Among 12 films that contain arsenic, the one with an ionisation energy of 5.099 eV, within 0.020 eV, is sought. Candidates are calculated one after another with r2SCAN, using VASP 6.6.1.

The candidates and their band gaps, taken from earlier calculations, are as follows.

```
candidate	crystal structure	film	band gap (eV)
Al3Ga2As5(11-20)	R3m	8.0 Å	1.42
Ga3In2As5(010)	Cm	8.2 Å	1.34
In5Sb2AsP2(11-20)	R3m	6.5 Å	0.69
MgCdAsCl(11-20)	P3m1	6.6 Å	0.99
AlGa2AsP2(11-20)	P3m1	7.9 Å	1.50
GaIn2Sb2As(11-20)	P3m1	8.8 Å	0.98
MgSnAs2(110)	I-42d	4.3 Å	1.56
GaAs(10-10)	wurtzite	13.7 Å	1.22
AlInAs2(11-20)	R3m	4.2 Å	2.10
Al2Ga2AsP3(010)	Cm	9.8 Å	1.26
In5As4P(11-20)	R3m	8.6 Å	1.24
Si3As3N(0001)	P6_3/m	9.6 Å	1.34
```

For films that contain arsenic, a larger band gap has in earlier results usually been accompanied by a higher ionisation energy. The next candidate was selected accordingly. Starting with Al3Ga2As5(11-20), the calculated value is 5.484 eV. The value exceeds the target. The next candidate therefore has a smaller band gap: GaIn2Sb2As(11-20), at 0.98 eV, which gives 4.868 eV. A linear estimate from the last two results places the target near a band gap of 1.15 eV. The closest remaining candidate is GaAs(10-10) (1.22 eV), which gives 5.092 eV. The search concludes with GaAs(10-10), whose value of 5.092 eV meets the target after three runs.